How a crystal with a target formation energy is picked out from crystals of space group Cmmm

Here it is shown how one of 8 crystals of space group Cmmm can be found with a formation energy within 0.040 eV/atom of 0.205 eV/atom. Each calculation is made with HSE06 in the unnamed plane-wave code and covers a single candidate.

The table below gives the mean nearest-neighbour distance for each candidate, as obtained in earlier calculations.

```
candidate     mean nearest-neighbour distance (Å)
MnCd2Re5Ge4                                  2.61
Sb4TeSO4                                     2.44
Ta2O5                                        1.93
Ta2Se5                                       2.50
V5Ru                                         2.51
Ta2S5                                        2.37
Mn3Cd2Re3Ge4                                 2.60
Zn2CdCo6Si3                                  2.37
```

From earlier results it is known that, for crystals of space group Cmmm, the formation energy is mostly higher when the mean nearest-neighbour distance is larger. This rule, which is limited to crystals of space group Cmmm, is followed here.

The calculation is first made for V5Ru, giving -0.303 eV/atom. The result lies below the target. For this reason MnCd2Re5Ge4 is taken next, as its mean nearest-neighbour distance is larger (2.61 Å). A value of 0.323 eV/atom is obtained. A linear estimate from the last two results gives a mean nearest-neighbour distance of about 2.59 Å for the target. Among those left, Mn3Cd2Re3Ge4 is nearest with 2.60 Å. It gives 0.218 eV/atom. Since the result is close enough to the target, 0.205 eV/atom, this crystal is taken as the answer.